**Matching a required mean nearest-neighbour distance within crystals that contain iron**

The search covers 11 crystals that contain iron and seeks a mean nearest-neighbour distance of 2.387 Å, within 0.020 Å. The mean nearest-neighbour distance of each candidate is calculated separately with PET-OMat-S in UPET 0.3.1.

For all candidates, the mean atomic mass is already available, as listed below.

| candidate | structure | mean atomic mass (u) |
|---|---|---|
| MnGaFeAs | P2_1 | 63.9 |
| VFeNiSi | I-4m2 | 48.4 |
| Fe2CoNiB2 | Pma2 | 41.8 |
| ZnFeCuMo | P4mm | 70.2 |
| Fe2CoNi3 | C2 | 57.8 |
| FeNi2C | Cc | 46.3 |
| FeNi6Pt | Cmcm | 75.4 |
| Fe7Ge4 | P-6m2 | 61.9 |
| Fe2NiPdB2 | Fmm2 | 49.7 |
| Ti4FeS8 | F-43m | 38.8 |
| Zr6FeTe2 | P-62m | 95.4 |

Earlier results for crystals that contain iron show that those with a higher mean atomic mass mostly have a larger mean nearest-neighbour distance. This guides the choice of candidates.

First, Zr6FeTe2 is calculated, giving a mean nearest-neighbour distance of 2.816 Å. This result is too high, so the next candidate has a lower mean atomic mass: MnGaFeAs, with 63.9 u. It gives 2.395 Å. With this result the search for a crystal matching 2.387 Å is complete.